**TiCo2NiSi2 (Pmc2_1): setting the uniaxial stress with the strain along [100] under uniaxial stress**

We want to find the strain along [100] under uniaxial stress at which TiCo2NiSi2 (Pmc2_1) has a uniaxial stress of 1.237 GPa, give or take 0.200 GPa. To find it, we run PET-OMat-S calculations in UPET 0.3.1. The available settings are limited to -3, -1.5, +1.5 and +3 %.

Starting at −1.5 %, the result is −1.042 GPa. Our current value is too low, and more stretching needs more tensile stress. The search therefore moves to +3 %, which gives 2.870 GPa. Drawing a straight line through the last two results, we expect the target near +1.1 %. We take the closest available setting, +1.5 %, and get 1.322 GPa. The result is close enough to the target, so we are done after three runs.